Using UPET with PET-OMAD-S, we change the biaxial strain in the (100) plane for Si4SnC5 (I-4m2) until its strain normal to the plane lies within 0.100 % of −0.574 %. Only -3, -1.5, +1.5 and +3 % are available as settings for the runs.

At −3 %, the first result is 1.406 %. The current result is too high. Because a crystal that is stretched in a plane usually gets thinner across it, the step goes to −1.5 %. It gives 0.632 %. From a straight line through the last two points, the target lies at about +0.8 %. At +1.5 %, the nearest available setting, the run gives −0.507 %. The result is close enough to −0.574 %, and the search ends here.